**Matching the minimum optical phonon frequency of CdH2O2 (single layer) to a goal through the biaxial strain in its plane**

We want to find the biaxial strain in its plane at which CdH2O2 (single layer) has a minimum optical phonon frequency of 217.9 cm⁻¹, give or take 0.5 cm⁻¹. To find it, we run PBEsol calculations in GPAW. The available settings are limited to -2, -1, 0, +1 and +2 %.

The first calculation is done at 0 %. It comes out at 217.0 cm⁻¹.

Since the value is too low and one run shows no direction, we add a run at -2 %. It comes out at 221.3 cm⁻¹.

At -2 % we are on one side of the target and at 0 % on the other. A run at -1 %, between the two, gives 219.3 cm⁻¹.

No setting reaches the target. The settings -1 % and 0 % are neighbours, and the target of 217.9 cm⁻¹ lies between their results, but neither result is within the tolerance. The closer one is 0 %, with 217.0 cm⁻¹. A straight line between the two results would reach the target at about -0.4 %.